Searching crystals of space group C2/m for a target minimum direct gap

The task is to pick out, from 9 crystals of space group C2/m, one with a minimum direct gap of 0.749 eV within 0.100 eV. The candidates are calculated singly with PBE+D3 in GPAW. All geometries come from an earlier relaxation with PBE.

The table gives the known mean atomic mass of each candidate.

| candidate | mean atomic mass (u) |
|---|---|
| AlGaS3 | 39 |
| ZnGa4CdO8 | 42 |
| Ga2O3 | 37 |
| CdSnO3 | 56 |
| Li2Al3AgO6 | 25 |
| BaSnP2O8 | 37 |
| AlGaO3 | 29 |
| CsLuS2O8 | 42 |
| AlGaSe3 | 67 |

In earlier results for crystals of space group C2/m, those with a higher mean atomic mass have tended to show a smaller minimum direct gap, and we use that to choose the next candidate. The search opens with AlGaSe3. Its minimum direct gap is 0.161 eV. Too low. Going to a lower mean atomic mass, we tried CdSnO3 (56 u) and got 0.755 eV. So this is the crystal we were looking for, and the search ends after two runs.